Picking out a crystal of wanted maximum zone-centre phonon frequency without LO shift from crystals of three elements

We search 11 crystals of three elements for one with a maximum zone-centre phonon frequency without LO shift of 779.05 cm⁻¹, within 20.00 cm⁻¹, computing candidates one by one with PBEsol in VASP. Below, each candidate is listed with its mean nearest-neighbour distance from earlier calculations.

\begin{tabular}{lr}
\hline
candidate & mean nearest-neighbour distance (Å) \\
\hline
CdCu2S2 (I4/mmm) & 2.4849 \\
B2PN (R-3m) & 1.9139 \\
ZrTaB2 (P4/mmm) & 2.3470 \\
CuAgPt2 (P4/mmm) & 2.7156 \\
YSc4N5 (C2/m) & 2.2206 \\
CsVBr3 (P6\_3/mmc) & 2.8270 \\
Zn4Te3Se (Pmm2) & 2.5393 \\
ScSbO4 (Cmmm) & 2.0032 \\
TaNbC2 (R-3m) & 2.2186 \\
CaZn2Sb2 (P-3m1) & 2.7763 \\
Li2CN2 (I4/mmm) & 1.5638 \\
\hline
\end{tabular}

Among crystals of three elements, a larger mean nearest-neighbour distance has mostly gone with a lower maximum zone-centre phonon frequency without LO shift in earlier results, and the search uses this as a guide. For Zn4Te3Se, the first candidate, the result is 207.18 cm⁻¹. Since the result falls short, the next pick has a smaller mean nearest-neighbour distance: TaNbC2 at 2.2186 Å, yielding 672.51 cm⁻¹. Below target, so we choose a smaller mean nearest-neighbour distance. ScSbO4 (2.0032 Å) gives 755.19 cm⁻¹. A linear estimate based on the last two results gives a mean nearest-neighbour distance of about 1.9410 Å. Of the remaining crystals, B2PN is closest at 1.9139 Å, and its result is 776.05 cm⁻¹. The search is therefore over: this crystal meets 779.05 cm⁻¹.